**GeSe (rock salt): finding the pressure that gives a chosen lattice parameter a**

The task is to find the pressure that gives GeSe (rock salt) a lattice parameter a of 5.533 Å, to within 0.003 Å. The lattice parameter a is calculated with TPSS in VASP. Runs are possible at 0, 0.5, 1 and 2 GPa and at no other setting.

Starting at 0 GPa, we obtain 5.585 Å. The value so far is too high. It is known that pressure usually shortens the lattice parameters. The next setting is therefore 0.5 GPa, on the side this points to. It gives 5.571 Å. By a linear estimate, the target lies at about 1.86 GPa. The closest setting we can use is 2 GPa, which gives 5.533 Å. The result falls within the tolerance around the target. The search is complete after three runs.